## Search over biaxial strain in the (0001) plane for a wanted Fermi velocity of NiPtTe2 (R3m)

Sought: the biaxial strain in the (0001) plane at which NiPtTe2 (R3m) has a Fermi velocity of 6.990 ×10⁵ m/s, within 0.010 ×10⁵ m/s. Calculations with PBE in CP2K. Structures were relaxed beforehand with PBE+D3(BJ). Of all settings, only -0.5, 0, +0.5 and +1 % can be used for runs.

First run at 0 % gives 6.936 ×10⁵ m/s. The result is too low, but a single run does not give the direction. At -0.5 %: 6.996 ×10⁵ m/s. The search is complete after two runs, as this result lies within tolerance. Interpolating between runs gives about -0.450 % for exactly 6.990 ×10⁵ m/s.